Question: which of 10 crystals that contain copper has a mean nearest-neighbour distance of 2.051 Å, within 0.020 Å? The mean nearest-neighbour distance is calculated with PET-OMat-S in UPET 0.3.1, one candidate at a time. Known mean atomic mass of the candidates:

| candidate | mean atomic mass (u) |
|---|---|
| Cu4Se3C4SN4 (R3m) | 39.2 |
| Cu3Ag3GeSn (Pmm2) | 88.2 |
| Cu2PtW (P4/mmm) | 126.5 |
| Al2CuIr (P6_3mc) | 77.4 |
| CuPtIr (half-Heusler) | 150.3 |
| AlNi2Cu2IrMo2 (Pmmm) | 81.9 |
| BaCu3O4 (Cmmm) | 49.0 |
| Cu4AuPd3 (Pmm2) | 96.3 |
| ZnCu2GeS4 (I-4) | 49.2 |
| Co2NiCu4Ir (P4/mmm) | 77.9 |

Earlier results for crystals that contain copper show that a higher mean atomic mass mostly goes with a larger mean nearest-neighbour distance, which guides the choice. Starting with Cu4Se3C4SN4, the calculated mean nearest-neighbour distance is 1.508 Å. To go up, the next choice is Cu3Ag3GeSn, whose mean atomic mass of 88.2 u is higher. It gives 2.713 Å. The linear estimate from the last two results is a mean atomic mass of about 61.3 u. The closest remaining candidate is ZnCu2GeS4, at 49.2 u: 2.298 Å. The result is too high. Next comes BaCu3O4, whose mean atomic mass is lower (49.0 u). It gives 2.051 Å. With this result the search has found its crystal, after four runs.